The aim was to find the biaxial strain in the (0001) plane at which the band gap of AlBN2 (P3m1) reached 3.2 eV, within 0.1 eV. Calculations with WC in ABINIT 10.8.3 were used to answer this. The set of settings at which runs could be made was restricted to -3, -2, -1 and 0 %.

At 0 %, the first run gave 3.8 eV.

A value that was too high came from the first run, which had used the setting at the end of the range. The search therefore continued with -1 % on the only side left, and this run gave 3.6 eV.

From the last two runs, a linear estimate placed the target near -3.0 %. The nearest available setting, -3 %, gave 3.2 eV.

The result lay close enough to the target of 3.2 eV, so the search stopped here.

The complete set of runs, in the order they were submitted, is given in the table that follows.

```
strain (%),band gap (eV)
0,3.8
-1,3.6
-3,3.2
```